Tuning the minimum direct gap of InS (P6_3/mmc) through the number of layers

To find the number of layers at which InS (P6_3/mmc) attains a minimum direct gap of 1.170 eV, within 0.050 eV, we performed a series of optB86b-vdW calculations with VASP 6.6.1. The geometries underlying these results were relaxed with PBE+D3(BJ) in a preceding step. Since runs are possible only at 1, 2, 3 and 4 layers, the answer is restricted to these values.

We began at 4 layers, where the calculation yields 1.062 eV. The opening run used an extreme setting and fell short of the target. This left settings on only one side to test, so 2 layers was tried next and yielded 1.435 eV. Since the target falls between the values obtained at 2 layers and 4 layers, we chose 3 layers, which lies between them, and obtained 1.195 eV. This value lies within the tolerance, so the search was complete after three runs.